Screening crystals that contain nitrogen for a given mean nearest-neighbour distance

Which of 14 crystals that contain nitrogen has a mean nearest-neighbour distance of 2.2137 Å, within 0.0200 Å? The mean nearest-neighbour distance is calculated with optB88-vdW in CP2K 2026.2, one candidate at a time.

Each candidate's mean atomic mass is known beforehand:

```
candidate,structure,mean atomic mass (u)
Si3Ge3N8,P-6,29.6
AlBN2,Cmm2,16.5
AlGa4N5,I-4m2,37.6
AlGaAsN,P3m1,46.4
ZrWN2,R-3m,75.8
HfSiGe3SnN8,Pm,46.8
AlB4N5,R3m,14.0
ScAlN2,P3m1,25.0
ZnIn4SnN6,Cm,60.6
Li4NCl,R-3m,12.9
AlInB2N4,P3m1,27.4
Sc3AlN4,R-3m,27.2
SrCN2,R-3m,31.9
TaN,rock salt,97.5
```

For crystals that contain nitrogen, earlier results suggest that mean atomic mass and mean nearest-neighbour distance rise together: a higher mean atomic mass usually means a larger mean nearest-neighbour distance. This is how the candidates are chosen. First calculated: AlGa4N5, giving 1.9529 Å. The result is too low. We move to a crystal with a higher mean atomic mass, ZnIn4SnN6 (60.6 u), which gives 2.1176 Å. A linear estimate through the last two points gives a mean atomic mass of about 74.0 u. The remaining crystal closest to that is ZrWN2, at 75.8 u. It comes out at 2.2105 Å. That matches the target 2.2137 Å within the tolerance, and the search ends after three runs.